### Which of the crystals that contain tin has the wanted minimum direct gap

Among 10 crystals that contain tin, I searched for a minimum direct gap of 1.48 eV within 0.09 eV, running r2SCAN in the unnamed plane-wave code for one candidate at a time.

Known beforehand for each candidate is its mean atomic mass:

| candidate | mean atomic mass (u) |
|---|---|
| Li2SnN2 (P-3m1) | 32.1 |
| MgSnPb2Te4 (P2/m) | 133.5 |
| ZrSn3Se8 (R-3m) | 89.9 |
| SrSn2PbO6 (Pmm2) | 62.8 |
| Mg5Sn2O7 (C2/m) | 33.6 |
| SnO2 (P2_1/c) | 50.2 |
| Hg4GeSnSe8 (C2) | 116.1 |
| Mg2GeSnS6 (R3) | 43.2 |
| ZnAg2SnS4 (Pmn2_1) | 66.0 |
| SrSnO3 (Imma) | 50.9 |

The choice is guided by earlier results for crystals that contain tin, where a higher mean atomic mass mostly came with a smaller minimum direct gap. Starting with Hg4GeSnSe8, the minimum direct gap comes out as 0.70 eV. Below target, so the next candidate has a lower mean atomic mass: ZrSn3Se8 at 89.9 u. It gives 0.34 eV. ZrSn3Se8 goes the wrong way relative to the trend. Mean atomic mass alone does not decide the outcome. Since the value is too low, a lower mean atomic mass is needed. SnO2, with 50.2 u, gives 1.21 eV. From a straight-line estimate the target should lie at a mean atomic mass of about 37.9 u. Next is Mg5Sn2O7 (33.6 u), giving 1.53 eV. That is close enough to 1.48 eV to be within the tolerance, so this crystal is the one sought.